## Looking through crystals that contain tin for the right estimated Vickers hardness

The question was which of 13 crystals that contain tin has an estimated Vickers hardness of 5.62 GPa, within 0.30 GPa. I calculated the estimated Vickers hardness one candidate at a time with PBEsol in GPAW 26.7.0. Earlier calculations already give the bulk modulus of every candidate, listed below.

| candidate | bulk modulus (GPa) |
|---|---|
| Si11Sn (P-4m2) | 88 |
| Si7Sn (P-4m2) | 84 |
| Si3Sn5 (P-43m) | 55 |
| Si5Sn (Imm2) | 82 |
| Si3Ge4Sn (P-43m) | 73 |
| SnC (zinc blende) | 136 |
| Si3SnC4 (P-43m) | 197 |
| Si9Sn (I-4) | 86 |
| Ge3Sn (P-4m2) | 60 |
| Sn3N4 (I-43d) | 78 |
| GeSn (zinc blende) | 53 |
| SiGe4Sn (P3m1) | 65 |
| Si9GeSn2 (P31m) | 80 |

Among crystals that contain tin, a higher bulk modulus has mostly gone with a higher estimated Vickers hardness in earlier results. That steered which candidate I picked next.

First up was SiGe4Sn, with a result of 6.05 GPa. The value was above the target. Going to a lower bulk modulus meant Ge3Sn, at 60 GPa, which gave 5.53 GPa. That puts it within the tolerance, so I stopped the search with this crystal.